Calculations with PBEsol in GPAW 26.7.0 were run to find the strain along [001] under uniaxial stress that brought the density of In6AsP5 (Cm) to 4.965 g/cm³ within 0.004 g/cm³. The calculations could be set up at -2, -1, 0, +1 and +2 % and at no other settings.

A first calculation at 0 % returned 4.945 g/cm³. The last result was too low. The next setting, −2 %, was chosen on the side indicated by the fact that stretching a crystal usually lowers its density. It gave 4.988 g/cm³.

A linear estimate from the last two results put the target at about −0.9 %. The run was made at −1 %, the closest setting, and gave 4.967 g/cm³. The tolerance was met, and the search ended here.